A search among crystals that contain zinc for a prescribed formation energy

The question addressed here is which of 11 crystals that contain zinc has a formation energy of −1.30 eV/atom, within 0.05 eV/atom. The formation energy is calculated with LDA in GPAW, one candidate at a time.

Prior to the search, the mean atomic mass of each candidate is known. These values are given below.

```
candidate,mean atomic mass (u)
SrZn2Ag2 (I4/mmm),87
ZnAlGe (P4mm),55
ZnAlGaS4 (I-4),41
ZnPt3 (Cu3Au type),163
Zn4Si3GeSb8 (P-4),87
ZnCdO2 (P4/mmm),52
CdZnS2 (P3m1),60
ZnNiCu2 (P4/mmm),63
MgZn3Cd2O6 (P3m1),45
MgZnCu2 (Heusler),54
ZnAg (CsCl type),87
```

Among crystals that contain zinc, a higher mean atomic mass has mostly gone with a higher formation energy in earlier results, and the search makes use of this.

The first crystal calculated is MgZn3Cd2O6, with the result −1.70 eV/atom. As the value falls short of the target, the next candidate is chosen with a higher mean atomic mass. This is ZnNiCu2 (63 u), which yields −0.15 eV/atom. A straight line through the last two results puts the target at a mean atomic mass of about 50 u. ZnCdO2 comes nearest among those left, at 52 u. It gives −1.30 eV/atom. This candidate meets the target of −1.30 eV/atom: ZnCdO2 gives −1.30 eV/atom. The search required three runs.